For 16 crystals of space group Fm-3m, the maximum zone-centre phonon frequency without LO shift is not yet known. The crystal that reaches 835 cm⁻¹, within 30 cm⁻¹, is located by calculating the candidates successively with SevenNet-0 in SevenNet 0.13.0. Listed below is the mean nearest-neighbour distance of each candidate, as found in earlier calculations.

| candidate | mean nearest-neighbour distance (Å) |
|---|---|
| V3Ru | 2.59 |
| Ba2ZrRuO6 | 2.22 |
| ZrTiSn2O6 | 2.16 |
| TiSn2BiO6 | 2.17 |
| RbNa2BiI6 | 3.38 |
| ScPb2BiO6 | 2.25 |
| Mg2TaAlO6 | 2.04 |
| YAg2AuCl6 | 2.84 |
| Sr6SnPbO2 | 2.82 |
| La2ScAlO6 | 2.08 |
| SrZrRu2O6 | 2.13 |
| La2AlFeO6 | 2.07 |
| Ca2TiPbO6 | 2.14 |
| Cs2InAuBr6 | 3.01 |
| Ba2CoMoO6 | 2.17 |
| Cs3PBr6 | 2.97 |

The selection is guided by a trend found earlier for crystals of space group Fm-3m: those with a larger mean nearest-neighbour distance tend to have a lower maximum zone-centre phonon frequency without LO shift.

The first calculation concerns Cs2InAuBr6, and the result is 138 cm⁻¹. Since the value is too low, Mg2TaAlO6 is calculated next, its mean nearest-neighbour distance (2.04 Å) being smaller. The result is 992 cm⁻¹. Drawing a straight line through the last two points, one expects the target at a mean nearest-neighbour distance of roughly 2.22 Å. Ba2ZrRuO6, with 2.22 Å, lies nearest to this and yields 736 cm⁻¹. A straight line through the preceding two results points to a mean nearest-neighbour distance of about 2.15 Å. The candidate nearest this value is Ca2TiPbO6 (2.14 Å), for which 849 cm⁻¹ is obtained. This value agrees with the target of 835 cm⁻¹ within the tolerance, so this crystal is the one sought.